Crystals that contain scandium screened by linear thermal expansion coefficient at 300 K

The aim was to find which of 12 crystals that contain scandium had a linear thermal expansion coefficient at 300 K of 6.2 ×10⁻⁶/K, within 0.3 ×10⁻⁶/K. The linear thermal expansion coefficient at 300 K was calculated with PBEsol in VASP, one candidate at a time.

Earlier calculations had already given the formation energy of every candidate. These values were as follows.

```
candidate   structure  formation energy (eV/atom)
ScHf3N4         Pm-3m                       -2.06
YSc3B8         P6/mmm                       -0.80
MgScAu2       Heusler                       -0.77
ScGaInN3         P3m1                       -0.67
ScAl3N4         Pm-3m                       -1.42
Sc4Cu3Ag        Im-3m                       -0.25
YScTa2O8           P2                       -3.31
ScN         rock salt                       -2.09
ScS         rock salt                       -2.00
MgSc        CsCl type                       -0.03
ScZrNi4Si4       Cmmm                       -0.88
ScAlN2           C2/m                       -1.63
```

Among crystals that contain scandium, a higher formation energy had mostly gone with a larger linear thermal expansion coefficient at 300 K in earlier results, and the candidates were chosen accordingly. First, ScZrNi4Si4 was calculated, giving 8.9 ×10⁻⁶/K. Since the value was above the target, the search moved to a lower formation energy with ScAl3N4, at -1.42 eV/atom, which gave 8.9 ×10⁻⁶/K. The result exceeded the target, and ScHf3N4, whose formation energy was -2.06 eV/atom, was chosen for its lower formation energy. It gave 6.0 ×10⁻⁶/K. With this result, the crystal that had been sought was found after three runs.